At which pressure does the band gap of AlIn3As3P (Pm) come to 1.390 eV, within 0.030 eV? To answer this, LAK calculations are run in VASP at several settings. Before these calculations, the structures had been relaxed with a different method, PBE. Runs are available only at the following settings: 0, 1.5, 3, 4.5 and 6 GPa.

The starting point is 0 GPa, and the result there is 1.085 eV.
With the first run at the edge of the available settings already too low, the search can only continue in one direction. It proceeds to 3 GPa, where the result is 1.389 eV.
This result is within the tolerance, so the search ends here.